Which of 9 crystals that contain germanium has a band gap of 2.5 eV, within 0.1 eV? The band gap is calculated with HSEsol in VASP, one candidate at a time. The structures used here come from an earlier relaxation with HSE06. The following table gives the known mean atomic mass for each candidate.

\begin{tabular}{lrr}
\hline
candidate & structure & mean atomic mass (u) \\
\hline
ZrGeO3 & cubic perovskite & 42.37 \\
NbCoGe & half-Heusler & 74.82 \\
ZnBeGeSnP4 & Ama2 & 48.70 \\
HfGeO3 & cubic perovskite & 59.82 \\
GeSiO3 & cubic perovskite & 29.74 \\
Nb2Co2SiGe & P-4m2 & 67.40 \\
GeSn4Te5 & I4 & 118.55 \\
ZnBeGeSnP4 & I-4 & 48.70 \\
TiGeO3 & cubic perovskite & 33.70 \\
\hline
\end{tabular}

In crystals that contain germanium, as earlier results show, the band gap is mostly smaller where the mean atomic mass is higher. This points to which candidate to take.

1. Our first choice is TiGeO3, and its band gap is 3.1 eV.
2. The value exceeds the target, which points to a crystal with a higher mean atomic mass. ZnBeGeSnP4 (Ama2) has 48.70 u, and its calculation gives 0.6 eV.
3. The linear estimate from the last two results is a mean atomic mass of about 37.30 u. Of the crystals left, ZrGeO3, at 42.37 u, is nearest, and it gives 2.5 eV.

This crystal meets the target of 2.5 eV within the tolerance, so it is the one we wanted.